For La2ScAlO6 (P4/mmm), the pressure is sought at which the mean nearest-neighbour distance equals 2.063 Å to within 0.001 Å. The runs are done with PBEsol in VASP. Runs are available only at 0, 1.5, 3 and 6 GPa.

A first calculation at 6 GPa yields 2.049 Å. So far the value was too low. The next setting, 3 GPa, lies on the side indicated by the fact that pressure usually brings the atoms closer together. Its result was 2.058 Å. A straight line through the last two runs reaches the target at about 1.3 GPa. The nearest available setting, 1.5 GPa, gives 2.063 Å. This is within the tolerance. The search ends after three runs.